The question in this section is which of 10 crystals that contain silver has a band gap of 2.8 eV, to within 0.1 eV. The band gap was calculated one candidate at a time with PBE0@PBE in GPAW 26.7.0. Prior to the calculations reported here, each structure was relaxed with PBE+D3(BJ). For each candidate, the known mean atomic mass is shown in the table below.

| candidate | structure | mean atomic mass (u) |
|---|---|---|
| InAgP2O6 | C2 | 38.1 |
| AgAuI2 | P3m1 | 139.7 |
| YAgH4O4 | P2/m | 26.5 |
| AgSbH4O4 | P2/m | 29.8 |
| Ag4I2BrCl | I4mm | 100.1 |
| LuAgH2F2 | R3m | 53.8 |
| AgSbBr4 | P2/m | 91.5 |
| AgAuICl | Pmm2 | 116.8 |
| Ag3AuI4 | P3m1 | 128.5 |
| Ag4I3Cl | P3m1 | 106.0 |

For crystals that contain silver, earlier results suggest that a higher mean atomic mass usually goes with a smaller band gap. This trend helped to decide which candidate to try next.

First, AgAuI2 was calculated, and the result is 2.3 eV. The value is below the target, so the next candidate has a lower mean atomic mass. This is Ag4I3Cl (106.0 u), which gives 2.8 eV. This is close enough to 2.8 eV to meet the tolerance, so this crystal is the one that was wanted.